Finding a target maximum atomic spin moment among crystals of space group Pm

We search 8 crystals of space group Pm for one whose maximum atomic spin moment equals 2.904 μB within 0.100 μB. Each candidate in turn gets a calculation with WC in FLEUR. PBEsol provides the relaxed crystal structures that these calculations start from. For each candidate, the density of states near the Fermi level is already known from earlier calculations:

```json
[
  {"candidate": "Fe3Pt5", "DOS within 0.2 eV of the Fermi level (states/eV per atom)": 0.915},
  {"candidate": "V2CoPtSi4", "DOS within 0.2 eV of the Fermi level (states/eV per atom)": 0.497},
  {"candidate": "CoPd4PtSi3", "DOS within 0.2 eV of the Fermi level (states/eV per atom)": 0.454},
  {"candidate": "NiPt2RuSi4", "DOS within 0.2 eV of the Fermi level (states/eV per atom)": 0.354},
  {"candidate": "Fe2CoPtB4", "DOS within 0.2 eV of the Fermi level (states/eV per atom)": 0.514},
  {"candidate": "Fe3Co5", "DOS within 0.2 eV of the Fermi level (states/eV per atom)": 0.768},
  {"candidate": "Fe2CoNiB4", "DOS within 0.2 eV of the Fermi level (states/eV per atom)": 0.493},
  {"candidate": "Cr2BiSb3", "DOS within 0.2 eV of the Fermi level (states/eV per atom)": 0.594}
]
```

Among crystals of space group Pm, a higher density of states near the Fermi level mostly goes with a larger maximum atomic spin moment, as earlier results show. The search uses this to choose its candidates. The search starts with Fe2CoPtB4, whose maximum atomic spin moment comes out as 1.037 μB. This is too low, so the next candidate has a higher density of states near the Fermi level: Fe3Co5, with 0.768 states/eV per atom. It gives 2.623 μB. The value falls short, so the search moves to a higher density of states near the Fermi level. Fe3Pt5, at 0.915 states/eV per atom, returns 2.951 μB. That matches the target of 2.904 μB, and the search stops after three runs.